We are given 13 crystals that contain bismuth. We look for one whose band gap equals 2.28 eV to within 0.09 eV. Each candidate is calculated separately with RPBE+D3 in GPAW. The geometries used here come from an earlier relaxation with PBE.

The following table lists the mean atomic mass of each candidate, which is known beforehand.

```
candidate	mean atomic mass (u)
RbLiBi2O4 (C2)	72
Al3Ga3Bi2As4 (Cm)	84
RbKBi2O4 (C2)	76
RbAgBi2O4 (C2)	84
RbNaBi2O4 (C2)	74
Al2BiSb (P-4m2)	96
GaInBi2 (R3m)	151
AlGa2Bi3 (P6_3mc)	132
Ba2ZnBiAs (Ima2)	125
RbTlBi2O4 (C2)	96
GaBiO4 (P3_121)	57
NaBiO2 (C2/c)	66
BaAu4Bi2 (R-3m)	192
```

Earlier results for crystals that contain bismuth show a trend. Those with a higher mean atomic mass mostly have a smaller band gap. We use this to guide the choice.

We start with RbKBi2O4. The calculation gives 2.12 eV. That value is too low. A lower mean atomic mass should help, so we try RbLiBi2O4 (72 u). The result is 2.36 eV. The tolerance is met. We have found the crystal after two runs.